### The biaxial strain in the (001) plane at which NiWO4 (P2/c) reaches a target volume per atom

For NiWO4 (P2/c), we search for the biaxial strain in the (001) plane that gives a volume per atom of 10.79 Å³, within 0.02 Å³, using PBE as implemented in VASP 6.6.1. We compute this quantity only at -1.5, -0.75, 0, +0.75 and +1.5 %.

Starting at -1.5 %, we obtain a value of 10.70 Å³.

The value so far is too low. Since stretching a crystal usually gives it more volume, the next run uses -0.75 %, which gives 10.80 Å³.

This result lies within the tolerance, and the search ends.